We search among 11 crystals of three elements for one with an elastic constant C11 of 418.6 GPa within 10.0 GPa, computing one candidate after the other with MACE-MPA-0 in MACE 0.3.16.

We start from the mean nearest-neighbour distance of the candidates, which earlier calculations provide and the following table shows.

| candidate | structure | mean nearest-neighbour distance (Å) |
|---|---|---|
| Fe5Co2Ni3 | P4/mmm | 2.5229 |
| TaNbMo6 | P4/mmm | 2.7669 |
| CoCuSn | P6_3/mmc | 2.5582 |
| Y2InTl5 | I4/mmm | 3.3595 |
| Mg4SiPb | R3m | 2.8274 |
| NiRuBi2 | P-3m1 | 2.7395 |
| ScCo4Si | P-6m2 | 2.4253 |
| CrMo3N4 | P-3m1 | 2.1303 |
| Zr4CoHg | I422 | 2.8142 |
| Ta3Nb3C4 | P3m1 | 2.1967 |
| Y3Zn2Pd | P4/mmm | 3.0632 |

Among crystals of three elements, a larger mean nearest-neighbour distance mostly goes with a lower elastic constant C11, according to earlier results. This guides our choice of candidates.

The first candidate is NiRuBi2, and its elastic constant C11 comes out as 133.5 GPa. Too low, so we turn to a smaller mean nearest-neighbour distance and pick Ta3Nb3C4 (2.1967 Å). The result is 424.6 GPa. The result satisfies the target 418.6 GPa, so the search ends here. It takes two runs.